**Finding the share of Zn replaced by Cd that gives Zn4SeS3 (Cm) the desired lattice parameter b**

The search described below seeks the share of Zn replaced by Cd at which Zn4SeS3 (Cm) has a lattice parameter b of 4.157 Å, within 0.010 Å, with every run done with Stillinger-Weber in LAMMPS. Runs are available at 0, 25, 50, 75 and 100 % and at no other settings, which means the setting in question can only be one of these.

The search begins at 25 %, where the result is 3.960 Å. The result falls short of the target, and a second point is needed to tell which way to move. At 0 %, the value is 3.870 Å. From a straight line through the last two runs, the target should be reached at about 80 %. The next run is therefore made at 75 %, the nearest setting available, and gives 4.093 Å. A linear estimate from the last two results places the target near 97 %. The closest setting available is 100 %, where the value is 4.162 Å. This lies within the tolerance, so the search ends here after four runs.